Target ionisation energy 8.486 eV, tolerance 0.100 eV, among 11 films with (110) faces. Calculations one candidate at a time, PBE0@PBE in GPAW. All structures had been relaxed with PBEsol prior to the calculations.

Band gap of each candidate, from earlier calculations:

```
candidate      crystal structure                     film  band gap (eV)
Ga5As2P3(110)                  –  10 Å, As at the surface            2.1
Lu2Si2O7(110)               C2/m                   15.9 Å            6.7
AlN(110)                       –   9 Å, Al at the surface            3.0
Ga5B2N7(110)                   –   11 Å, B at the surface            3.3
Si2N2O(110)               Cmc2_1                   14.1 Å            6.0
InAlN2(110)                I-42d                   10.0 Å            2.8
ZnS(110)             zinc blende                    3.8 Å            4.8
ZnGeP2(110)                I-42d                    3.8 Å            2.7
MgCdSe2(110)               I-42d                    6.4 Å            3.7
BaZnF4(110)               Cmc2_1                   12.1 Å            7.8
NaC(110)                I4_1/acd                    9.5 Å            5.3
```

The choice of candidate relies on earlier results for films with (110) faces, in which a larger band gap mostly came with a higher ionisation energy.

First run on MgCdSe2(110): 6.855 eV. Being below the target, this result points to a crystal with a larger band gap. Si2N2O(110), whose band gap is 6.0 eV, gives 8.111 eV. The last two results, joined by a straight line, place the target near a band gap of 6.7 eV. Of the remaining candidates, Lu2Si2O7(110) (6.7 eV) is closest. Result 8.459 eV. This crystal meets the target within tolerance, found after three runs. End of search.